# A target band gap among crystals that contain magnesium

Here are 12 crystals that contain magnesium. We want one whose band gap comes to 1.659 eV, within 0.100 eV. Candidates are calculated one after another with PBEsol in Quantum ESPRESSO.

The formation energy of every candidate is known from previous calculations. Here they are.

| candidate | structure | formation energy (eV/atom) |
|---|---|---|
| Mg3ZnO4 | Pm-3m | -2.44 |
| MgAlB4 | Immm | -0.13 |
| MgHgW2O8 | P2 | -2.01 |
| CaMg2BiP | P3m1 | -0.71 |
| BaLaMg4 | F-43m | -0.07 |
| MgPbAs2 | P3m1 | -0.07 |
| Mg4CdO5 | Immm | -2.38 |
| Mg2Zn3SeS4 | R3m | -1.01 |
| Mg3ZnO4 | Cmmm | -2.43 |
| MgCd2Te3 | P3m1 | -0.52 |
| MgCr2Se4 | spinel | -0.68 |
| MgSnO3 | R-3 | -2.14 |

The choice of candidates draws on a trend seen in crystals that contain magnesium. There, a higher formation energy mostly goes with a smaller band gap.

Starting with Mg3ZnO4 (Pm-3m), we get 2.246 eV.

This is above the target. A candidate with a higher formation energy should help, and MgSnO3 has one, at -2.14 eV/atom. Its result is 2.693 eV.

The result for MgSnO3 moved away from the target, against the rule of thumb. So the formation energy is not all that counts. The search goes on. Since that is too high, Mg2Zn3SeS4 is run next for its higher formation energy (-1.01 eV/atom). It gives 1.724 eV.

That result is close enough to the target of 1.659 eV. The search ends with this crystal.